A crystal with an elastic constant C11 of 65 GPa (tolerance 10 GPa) is sought among 13 crystals that contain indium. Each candidate is calculated in turn, using MACE-MPA-0 in MACE 0.3.16. The formation energy of each candidate, taken from earlier calculations, is listed below.

\begin{tabular}{lrr}
\hline
candidate & structure & formation energy (eV/atom) \\
\hline
Al2Ga3InP3N3 & P31m & -0.4519 \\
Nb6InPb & Pm-3 & 0.0380 \\
Sc2Al2InN5 & R-3m & -1.1307 \\
In5Cu6Ag & P3m1 & 0.1940 \\
InNiCu2 & F-43m & -0.0124 \\
InNi4Ag & P-6m2 & 0.1835 \\
ScInN2 & P4/nmm & -0.8121 \\
GaIn2Sb2P & I-4m2 & -0.1506 \\
AlIn3SbN3 & R3m & 0.0181 \\
SrMnIn2 & I4/mmm & -0.0054 \\
In2S3 & R-3c & -0.5238 \\
AlInO3 & R32 & -2.3561 \\
AlGa3In4N8 & P-4 & -0.3241 \\
\hline
\end{tabular}

Previous results show that, for crystals that contain indium, the formation energies and elastic constants C11 mostly move in opposite directions: a higher formation energy goes with a lower elastic constant C11. The choice was made accordingly.

The search begins with Nb6InPb, which gives 203 GPa.

Above target, hence a candidate with a higher formation energy: In5Cu6Ag (formation energy 0.1940 eV/atom) gives 67 GPa.

With this result the search ends, since this crystal is the one being looked for.